This section records a search for the biaxial strain in the (110) plane that brings the in-plane stress of Ni3Si (Cu3Au type) to −5.351 GPa, with a tolerance of 0.900 GPa. All runs use r2SCAN in the unnamed code. Calculations are available only at the following settings: -2, -1, +1 and +2 %.

Starting at +2 %, the result is 8.634 GPa.

As the result to date is too high, and because more stretching needs more tensile stress, the search moves to −1 %. This gives −4.729 GPa.

The result agrees with the target of −5.351 GPa within the tolerance, so the search stops here.